## ZnNiCu2 (P4/mmm): locating a target Fermi velocity as a function of pressure

This search addresses the pressure at which ZnNiCu2 (P4/mmm) attains a Fermi velocity of 6.487 ×10⁵ m/s (tolerance 0.007 ×10⁵ m/s), using VASP at the PBEsol level. Runs could be performed at 0, 1.5, 3, 4.5 and 6 GPa only.

The search is started at 0 GPa, where 6.338 ×10⁵ m/s is obtained.
The value from the first run at an extreme setting was found to be too low, which left settings on one side only. 3 GPa was taken next and gave 6.416 ×10⁵ m/s.
The target is estimated at roughly 5.7 GPa by a straight line through the last two points. The calculation is performed at the nearest available setting, 6 GPa, giving 6.487 ×10⁵ m/s.
The target of 6.487 ×10⁵ m/s is thus met within the tolerance, and no further runs were required.

The runs are summarized below in chronological order.

```
pressure (GPa)  mean Fermi velocity (×10⁵ m/s)
0                                        6.338
3                                        6.416
6                                        6.487
```